At which share of Ga replaced by In does the volume per atom of GaAs (zinc blende) come to 24.34 Å³, within 0.30 Å³? Runs with MACE-MPA-0 in MACE were made to find out. The set of settings was fixed in advance at 0, 25, 50, 75 and 100 %, so runs could be made at these values only.

The first run, at 25 %, gave 25.28 Å³.
The result exceeded the target, but a single run gave no direction. A second run at 50 % gave 26.78 Å³.
The last two runs, joined by a straight line, met the target near 9 %. The next run used 0 %, as near as was available, and gave 23.63 Å³.
The search ended without a match. The settings 0 % and 25 % are neighbours, and their results bracketed 24.34 Å³, yet both fell outside the tolerance. The nearest was 0 %, at 23.63 Å³. Linear interpolation between them placed the target at about 11 %.